Data on Ta2MoO8 (Cmm2): mean nearest-neighbour distance versus pressure

At which pressure does the mean nearest-neighbour distance of Ta2MoO8 (Cmm2) come to 1.866 Å, within 0.001 Å? The question was answered with optB88-vdW calculations carried out in CP2K. Runs are available at 0, 5, 10 and 15 GPa and at no other settings, which means the setting in question can only be one of these.

The first run, at 15 GPa, gives 1.857 Å.

It is known that pressure usually brings the atoms closer together. With the current value too low, this pointed the search toward 10 GPa, and the run there gave 1.866 Å.

This lies within the tolerance, so the search ends here after two runs.